**CdSe (wurtzite): share of Se replaced by S needed for a given lattice parameter b**

Target: lattice parameter b of 7.45 Å for CdSe (wurtzite), within 0.02 Å. Setting to vary: share of Se replaced by S. Calculations with PBEsol in VASP. We can compute at 0, 25, 50, 75 and 100 % and at no other settings.

Run 1, at 25 %, gives 7.38 Å. Under the target. A second setting is needed, 50 %. Result is 7.30 Å. A line through the last two points hits the target near 3 %. Closest option is 0 %. Got 7.46 Å. This is within the tolerance of the target. The search ends.